### Mean nearest-neighbour distance of Sc3InN4 (R-3m) as a function of strain along [0001] under uniaxial stress

At which strain along [0001] under uniaxial stress does the mean nearest-neighbour distance of Sc3InN4 (R-3m) reach 2.2192 Å, within 0.0009 Å? Calculations with PET-OMAD-S+D3(BJ) in UPET 0.3.1 answer this question. At present, runs can be set up at -4.5, -3, -1.5 and 0 % only.

The first run, at 0 %, gives 2.2257 Å. Because stretching a crystal usually moves its atoms apart, a value that is too high calls for a move toward -3 %. The run there gives 2.2140 Å.

According to a straight line through the last two runs, about -1.7 % should meet the target. The run at -1.5 %, the closest setting, gives 2.2197 Å. That is close enough to 2.2192 Å, so the search stops after three runs.